Runs with rev-vdW-DF2 in VASP search for the biaxial strain in the (0001) plane that brings the volume per atom of Ga2Ge2S5 (P-3m1) to 18.741 Å³, within 0.040 Å³. Runs are possible only at -3.6, -2.4, -1.2 and 0 %.

At −3.6 %, the first result is 18.462 Å³. The value so far is too low. Since stretching a crystal usually gives it more volume, the next setting is −2.4 %. It gives 18.739 Å³. That is within the tolerance of the target, so the search ends.